## Matching a wanted minimum direct gap among films that contain phosphorus

Among 11 films that contain phosphorus, we seek one whose minimum direct gap is 1.17 eV, within 0.05 eV. Calculations with PBEsol in the unnamed code check the candidates one at a time. Earlier calculations give the mean nearest-neighbour distance of each candidate. The table lists them.

```
candidate           crystal structure    film  mean nearest-neighbour distance (Å)
AlIn2SbP2(100)                   Imm2   6.3 Å                               2.5061
Al2InAsP2(11-20)                 P3m1   8.0 Å                               2.3862
Sc2BiP(11-20)                P6_3/mmc   3.8 Å                               2.6188
InP(110)                  zinc blende   4.2 Å                               2.4821
GaIn2P3(11-20)                   P3m1  10.1 Å                               2.4318
Ga2In3As3P2(11-20)                R3m   8.2 Å                               2.4634
Al3AsP2(010)                     Imm2  11.7 Å                               2.3602
In5As3P2(11-20)                   R3m   6.4 Å                               2.5714
CdSiP2(110)                     I-42d  10.0 Å                               2.2960
AlGa3InP5(11-20)                  R3m   3.9 Å                               2.3113
Sr2ZnBiP(010)                  P2_1/m   6.7 Å                               2.6529
```

A rule of thumb guides the next pick. In earlier results for films that contain phosphorus, those with a larger mean nearest-neighbour distance mostly have a smaller minimum direct gap. First up is Sc2BiP(11-20), with a minimum direct gap of 0.53 eV. The result is below the target. We turn to a crystal with a smaller mean nearest-neighbour distance: Ga2In3As3P2(11-20), at 2.4634 Å. Its result is 1.16 eV. This is the crystal the search was looking for.